## Dependence of the mean nearest-neighbour distance of PdGe (Pnma) on the biaxial strain in the (010) plane

At what biaxial strain in the (010) plane does the mean nearest-neighbour distance of PdGe (Pnma) come to 2.4720 Å, within 0.0010 Å? To find out, calculations were run with PBEsol in VASP. Calculations are available only at the settings -2, -1, 0, +1 and +2 %.

The initial run is made at 0 % and gives 2.4838 Å. The value so far is too high. Since stretching a crystal usually moves its atoms apart, the next run used −2 %, which gave 2.4723 Å. That result is within the tolerance, and the search is complete after two runs.